Calculations with PBEsol in VASP are used to find the thickness of a film with (111) faces that brings the density of states near the Fermi level of W (bcc) to 0.9 states/eV per atom, within 0.1 states/eV per atom. Calculations can be done at 3.6, 7.3, 10.9 and 14.6 Å and at no other setting.

At 14.6 Å, the first run gives 0.4 states/eV per atom. A value that is too low at the outermost setting leaves a single direction open. The search therefore continues with 10.9 Å and obtains 0.5 states/eV per atom.

The last step went the right way but not far enough, so the next run is at 3.6 Å, further on. It gives 1.8 states/eV per atom. The target lies between the results at 3.6 Å and 10.9 Å, so the next run is at 7.3 Å, between them. It gives 0.9 states/eV per atom. This is within the tolerance, and the search ends.